# Target electronic permittivity among crystals that contain tin

Target: an electronic permittivity of 3.75 ± 0.10, sought among 11 crystals that contain tin. Each candidate is a separate LDA calculation in VASP. The crystal structures had been relaxed beforehand with r2SCAN, not with the method used for these calculations.

Earlier calculations give the following values of band gap for the candidates:

| candidate | band gap (eV) |
|---|---|
| Ti2SnPbO6 (I4mm) | 1.04 |
| CaMgSn2O6 (R3) | 2.74 |
| Hf3SnO8 (Immm) | 2.59 |
| Sc2TiSnO7 (Cm) | 4.06 |
| MgSnO3 (R-3) | 2.79 |
| SnO2 (Pbcn) | 1.32 |
| ZnSnO3 (R-3) | 1.51 |
| Zn2SiSnO6 (R3) | 2.17 |
| SnO2 (P3_221) | 1.74 |
| TiSnO3 (P4mm) | 0.88 |
| Mg2GeSnP4 (I-4) | 1.40 |

The choice was guided by earlier results for crystals that contain tin: where the band gap is larger, the electronic permittivity is mostly lower. Starting with CaMgSn2O6, the calculated electronic permittivity is 3.89. With the result too high, the next choice is MgSnO3, which has a larger band gap (2.79 eV). The calculation gives 3.81. The search ends with this crystal, whose result is within the tolerance.